## A search over crystals that contain calcium for a given effective electron mass

Which of 11 crystals that contain calcium has an effective electron mass of 0.264 mₑ, within 0.030 mₑ? The effective electron mass is calculated for one candidate at a time, with r2SCAN in GPAW 26.7.0. All structures were first relaxed with PBEsol, and the calculations were then performed on them. Earlier calculations give the band gap for each candidate, as shown below.

```
candidate           band gap (eV)
CaZnC2O6 (R-3)              4.766
CaMgC2O6 (R-3)              5.811
CaI2 (Pnnm)                 3.898
Cs2Ca2BrCl5 (Cmmm)          5.804
KCaZrNbO6 (F-43m)           2.890
KCaZrTaO6 (F-43m)           3.280
CaAgTeF (P4/nmm)            1.956
Ca3As2O8 (R-3m)             4.787
Ca4Te3Se (Pm-3m)            1.977
CaCdC2O6 (R-3)              4.283
CaGaInTe4 (I-4)             0.983
```

Earlier results for crystals that contain calcium show that those with a larger band gap mostly have a larger effective electron mass. This guides the choice of the next candidate.

Starting with KCaZrNbO6, the effective electron mass is found to be 0.508 mₑ.

This is too high, so a crystal with a smaller band gap is chosen next: Ca4Te3Se, with a band gap of 1.977 eV. It gives 0.355 mₑ.

According to a straight line through the last two points, the target lies at a band gap of about 1.434 eV. The remaining candidate closest to this is CaGaInTe4 (0.983 eV), giving 0.263 mₑ.

This crystal is therefore the one that was sought, and the search ends here.